Which of 13 single layers that contain tellurium has an electron affinity of 3.76 eV, within 0.05 eV? The electron affinity is calculated with PBEsol in VASP 6.6.1, one candidate at a time. All crystal structures had first been relaxed with PBE. From previous calculations, the band gap of each candidate is as follows.

\begin{tabular}{lr}
\hline
candidate & band gap (eV) \\
\hline
In2TeS & 1.5 \\
Ga3TeSe2 & 1.5 \\
BiSb5Te3Se6 & 0.7 \\
InSbTe2Se & 0.5 \\
GeSnBi4Te8 & 0.6 \\
Sb2Te2S & 0.7 \\
Zr2Hf2TeSe3S4 & 0.3 \\
BiSb3Te2Se4 & 0.8 \\
Sn4TeSeS2 & 0.6 \\
Ga6Te2Se3S & 1.6 \\
Sb2TeSe2 & 0.7 \\
Hf3TeSe2S3 & 0.5 \\
GaTe & 1.3 \\
\hline
\end{tabular}

Earlier results for single layers that contain tellurium show that those with a larger band gap mostly have a smaller electron affinity. Used this to choose the next candidate. The first crystal calculated is Sb2Te2S, giving 4.41 eV. The value is too high, so the next pick has a larger band gap. GaTe, with 1.3 eV, gives 3.77 eV. This is the crystal sought (target 3.76 eV). Search stopped after two runs.